**Screening crystals that contain calcium for a target value of elastic constant C11**

We seek, among 10 crystals that contain calcium, a crystal with an elastic constant C11 of 220.80 GPa to within 9.00 GPa. Each candidate is calculated in turn with MACE-MPA-0, using MACE. Earlier calculations provide the mean nearest-neighbour distance for every candidate, as collected below.

| candidate | structure | mean nearest-neighbour distance (Å) |
|---|---|---|
| CaZn2SbAs | P3m1 | 2.72 |
| CaHfB4C4 | P4/m | 1.73 |
| Ca2AlAuO4 | P4/mmm | 2.16 |
| Ca2TiGeO6 | R3 | 1.98 |
| CaEu | WC type | 3.91 |
| CaMgHf2P4 | P4/mmm | 2.66 |
| K2Ca2AsP | P4mm | 3.02 |
| CaIn | CsCl type | 3.35 |
| Ca2ZnO3 | P-3m1 | 2.31 |
| Ca3Li3CdPb | R-3m | 3.37 |

Earlier results for crystals that contain calcium show that those with a larger mean nearest-neighbour distance mostly have a lower elastic constant C11. This guides the choice among the candidates.

The search starts with CaIn, and the result is 47.39 GPa. Since the result falls short of the target, we turn to a smaller mean nearest-neighbour distance and take CaMgHf2P4, with 2.66 Å, which gives 217.58 GPa. With this value inside the tolerance, the crystal in question has been found.